Among 11 crystals of space group P4/mmm that contain nickel, one is sought whose formation energy lies within 0.040 eV/atom of -0.707 eV/atom. Candidates are calculated one after the other, using HSE06 in the unnamed code.

The mean atomic mass of each candidate is already known and listed below.

```
candidate	mean atomic mass (u)
Al3Ni2Ru	49.90
Al4CoNi3	42.87
Al2Ni3Cu	48.93
Ti2NiW	84.57
Al3NiCu2	44.46
In2Ni	96.11
Al3NiRh2	57.58
Al4Ni3Rh	48.36
Ti5Ni3	51.93
Ca2Ni2O5	30.84
NiPt2Sn	141.89
```

Within crystals of space group P4/mmm that contain nickel, the formation energy is mostly higher where the mean atomic mass is higher. Earlier results show this trend. It guides which candidate comes next. The search starts with Ti5Ni3. The result is -0.265 eV/atom. The result is above the target. The next candidate should have a lower mean atomic mass. Ca2Ni2O5, at 30.84 u, gives -1.756 eV/atom. The last two points, joined by a straight line, reach the target near a mean atomic mass of 45.68 u. Al3NiCu2 is the nearest candidate left (44.46 u). It gives -0.388 eV/atom. A straight line through the last two results puts the target at a mean atomic mass of about 41.28 u. Of the candidates left, Al4CoNi3 comes nearest, with 42.87 u. It gives -0.705 eV/atom. This crystal is the one sought. The search ends.